The share of O replaced by N at which the gap between filled and empty levels of Y2O3 (P-3m1) attains 2.00 eV, within 0.10 eV, was located by means of HSE06 calculations in VASP 6.6.1. All calculations were carried out on structures relaxed beforehand with r2SCAN. Runs are available at 0, 5.56, 11.11 and 16.67 % and at no other settings.

The first run was performed at 0 % and gave 5.77 eV. An extreme setting was used for the first run, and its value exceeded the target. The remaining candidates therefore all lay to one side of it. Moving to 5.56 % gave 2.04 eV. The result is within the tolerance, and no further runs were needed. In total the search took two runs.